# Search among crystals of space group I4_1/amd for a crystal with a given density

Which of 10 crystals of space group I4_1/amd has a density of 1.77 g/cm³ within 0.20 g/cm³? The density is calculated with PBEsol in VASP, one candidate at a time. Each candidate's mean atomic mass, already known, is listed in the table.

\begin{tabular}{lr}
\hline
candidate & mean atomic mass (u) \\
\hline
LaSi2 & 65.03 \\
Sc & 44.96 \\
MgH2 & 8.77 \\
KLaSe2 & 83.99 \\
HgH2 & 67.54 \\
PtS2 & 86.40 \\
SnO2 & 50.24 \\
YPO4 & 30.65 \\
Cs & 132.91 \\
Cl & 35.45 \\
\hline
\end{tabular}

Since earlier results for crystals of space group I4_1/amd show that a higher mean atomic mass mostly goes with a higher density, the choice follows this trend. First, Sc is calculated, giving 3.17 g/cm³. Being too high, the result calls for a lower mean atomic mass. Cl, with 35.45 u, gives 1.73 g/cm³. It is thus the crystal sought, identified after two runs.